The task is to find the biaxial strain in the (001) plane at which LiC (Immm) has a band gap of 3.136 eV, to within 0.020 eV. The calculations use PBEsol in VASP. Only the following settings are available for runs: 0, +1.5, +3 and +4.5 %.

We begin at +1.5 % and obtain 3.271 eV. Too high, but a single point says nothing about the slope. We therefore run at +3 %, which gives 3.388 eV. A straight line through the last two runs reaches the target at about -0.2 %. The nearest available setting is 0 %, which gives 3.146 eV. We can stop here: at 0 % the value is 3.146 eV, close enough to the target of 3.136 eV.